We seek the biaxial strain in the (010) plane that brings the minimum direct gap of Ba2SrTi3O9 (Cmm2) to 1.722 eV. The tolerance is 0.020 eV. Calculations use PBEsol in Quantum ESPRESSO. Calculations are available only at -3.6, -2.4, -1.2 and 0 %.

We start at 0 %. This gives 2.125 eV. The search began at an end of the available settings. That result exceeds the target. The next candidate is −2.4 %, on the only side left. It yields 1.784 eV.

The change was in the right direction but too small. We go further, to −3.6 %, and obtain 1.677 eV. Between the neighbouring settings −3.6 % and −2.4 %, the result passes through the target of 1.722 eV. Neither setting is within the tolerance. The nearest result is 1.677 eV at −3.6 %. By linear interpolation, the target would be reached at about −3.1 %.

The runs are summarized below in the order performed.

| strain (%) | minimum direct gap (eV) |
|---|---|
| 0 | 2.125 |
| −2.4 | 1.784 |
| −3.6 | 1.677 |